Matching a required ionisation energy within films that contain selenium

I want to find which of the 9 films that contain selenium reaches an ionisation energy of 5.07 eV, within 0.05 eV. To answer this I calculate one candidate at a time with LDA in CP2K. The crystal structures were relaxed beforehand with r2SCAN. Earlier calculations give the band gap for each candidate, as follows.

```
candidate	crystal structure	film	band gap (eV)
MgZn2Se3(11-20)	P3m1	6.1 Å	2.062
FeAsSe(010)	P2_1/c	5.8 Å	0.148
Zn2CdSe3(11-20)	P3m1	6.1 Å	1.672
MgCdSe2(11-20)	R-3m	3.9 Å	1.203
ZnCd2Se2S(100)	I-4m2	10.5 Å	1.258
BiSeI(010)	Pnma	8.5 Å	1.752
Pb5Se2S3(11-20)	R-3m	8.5 Å	1.070
Zn5SeS4(100)	Imm2	3.8 Å	2.788
Cd3Te2Se(010)	Imm2	13.5 Å	0.975
```

My choice follows a trend from earlier results for films that contain selenium: a larger band gap mostly means a higher ionisation energy.

Starting with MgZn2Se3(11-20), I obtain an ionisation energy of 5.84 eV. Above the target, so next comes Cd3Te2Se(010), whose band gap is smaller at 0.975 eV. It gives 5.45 eV. Since the result is above the target, I picked a crystal with a smaller band gap: FeAsSe(010), at 0.148 eV. It gives 4.81 eV. Search status: ended without a candidate. The guiding rule, applied to the results so far, places the wanted band gap between 0.148 eV and 0.975 eV. None of the candidates I have not yet tried lies in that window. For reference, the closest value I obtained was 4.81 eV, for FeAsSe(010).